## Matching a required minimum optical phonon frequency within crystals of space group Cm

I ask which of 11 crystals of space group Cm has a minimum optical phonon frequency of 54.91 cm⁻¹, within 2.00 cm⁻¹, and calculate the minimum optical phonon frequency for one candidate at a time with PBE in the unnamed plane-wave code.

Earlier calculations give the following values of bulk modulus for the candidates.

```
candidate   bulk modulus (GPa)
Ag4GeCS6                  18.7
Sc2Nb2AgAu               109.9
GaIn2P3                   63.7
GaIn2Sb2P                 45.7
Zn4Te2SeS                 51.2
AlGaInN3                 157.0
Li4GeCS6                  25.3
In5BN6                   139.2
Si5GeSn2                  65.9
Al4SbAs2P                 64.5
YAlGa4N6                 159.8
```

I choose candidates with the help of earlier results for crystals of space group Cm: in these, the bulk modulus and the minimum optical phonon frequency mostly rise together, so a higher bulk modulus points to a higher minimum optical phonon frequency. A first calculation, for Sc2Nb2AgAu, gives a minimum optical phonon frequency of 61.63 cm⁻¹. Since the result lies above the target, I choose a candidate with a lower bulk modulus. It is Si5GeSn2 (65.9 GPa), and the result is 64.84 cm⁻¹. With Si5GeSn2 the value moved the wrong way, which shows that bulk modulus is not the only factor. I carry on. To bring the value down I take Zn4Te2SeS, whose bulk modulus of 51.2 GPa is lower. It yields 46.53 cm⁻¹. On a straight line through the last two results the target lies at a bulk modulus of about 57.9 GPa, so I go to GaIn2P3, which comes nearest among the rest at 63.7 GPa. It yields 53.15 cm⁻¹. The search is complete after four runs, since this is the crystal sought.